At which biaxial strain in the (0001) plane does the density of WSeS (P-3m1) reach 9.075 g/cm³, within 0.040 g/cm³? This is determined here through GFN1-xTB calculations in tblite. The runs were restricted to -2.4, -1.2, 0, +1.2 and +2.4 %, and no other settings can be evaluated.

A first calculation is made at −1.2 %, with the result 9.283 g/cm³.

At this stage the result is too high. It is known that stretching a crystal usually lowers its density. The search therefore moves to 0 %, where the value is 9.093 g/cm³.

This lies within the tolerance, and the search ends here.